## Target density for Tl2CuPb2O6 (I4/mmm): a search over pressure

At which pressure does the density of Tl2CuPb2O6 (I4/mmm) come to 9.99 g/cm³, within 0.03 g/cm³? Calculations with PET-MAD-S 1.6, run in UPET, are used to settle this. Calculations are limited to a fixed set of settings, namely 0, 2.5, 5 and 7.5 GPa.

Starting at 5 GPa, the workflow obtains 10.49 g/cm³. It is known that pressure raises the density. With the value so far too high, the workflow continues on the side this indicates and calculates 2.5 GPa, which yields 10.26 g/cm³.

A linear estimate based on the last two runs gives about −0.4 GPa, and the run at the nearest available setting, 0 GPa, results in 10.00 g/cm³. This meets the target within the allowed tolerance, and the search ends with three runs in total.

Each run mentioned above appears in the table below, listed in the order of execution.

```
pressure (GPa)  density (g/cm³)
5                         10.49
2.5                       10.26
0                         10.00
```